At what thickness of a film with (010) faces does the ionisation energy of Ga3InAs2P2 (Cm) come to 5.010 eV, within 0.010 eV? To find out, we ran BLYP+D3 calculations in SIESTA at several settings. The geometries were taken from an earlier relaxation with r2SCAN. Runs are only possible at the following settings: 4, 6, 8 and 10 Å.

The search begins at 10 Å, where the value is 4.761 eV. Since the extreme setting we began with gave a value that was too low, the search could only proceed in one direction. Running 8 Å next gave 4.813 eV. The direction is right but the step was too small. Going further to 6 Å gives 4.849 eV. The last step went the right way but not far enough, so the next run goes further, to 4 Å. It gives 5.005 eV. That is close enough to the target of 5.010 eV, and no further runs are needed.